The aim is to find the strain along [001] under uniaxial stress at which MgO (rock salt) has a minimum direct gap of 6.64 eV, to within 0.01 eV. Calculations use HSE06 in VASP 6.6.1. All structures had first been relaxed using r2SCAN. The choice of setting is limited to -2, -1, 0, +1 and +2 %.

At 0 %, the first run gives 6.59 eV. This lies below the target. A second setting, +2 %, is tried to find the direction. The result is 6.43 eV. Drawing a straight line through the last two results gives about -0.6 %. At -1 %, the nearest setting, the result is 6.64 eV. This is within the tolerance, so the search ends.